The band gap of crystals that contain oxygen: a screening

We search 13 crystals that contain oxygen for one whose band gap equals 4.04 eV within 0.20 eV. Each candidate in turn gets a calculation with PBE in CP2K. The following table collects the formation energy of the candidates, as earlier calculations give it.

```
candidate                  formation energy (eV/atom)
Hf2GeO6 (Immm)                                 -2.607
CaHfO3 (cubic perovskite)                      -3.304
ZrHfO4 (Pnc2)                                  -3.498
MgZnO2 (P4/nmm)                                -1.940
HfNbO4 (R-3m)                                  -2.872
Sr3Ti2NbO9 (P4/mmm)                            -3.057
HfCdO3 (Cm)                                    -2.469
TiSiO4 (P-3m1)                                 -2.789
NaLaRu2O6 (I-42m)                              -1.651
VAlSn2O8 (I-4)                                 -1.853
TaSi2AsO8 (I-4m2)                              -2.226
MgTi2GeO6 (R3)                                 -2.526
LaYSc2O6 (R32)                                 -3.462
```

To choose among the candidates, the search uses what earlier results show for crystals that contain oxygen, namely that a higher formation energy mostly comes with a smaller band gap.

1. Starting with MgTi2GeO6, we find a band gap of 1.79 eV.
2. A lower formation energy should raise the value, so we try LaYSc2O6 (-3.462 eV/atom) and find 3.93 eV.

With this result, the search has found the crystal it needs.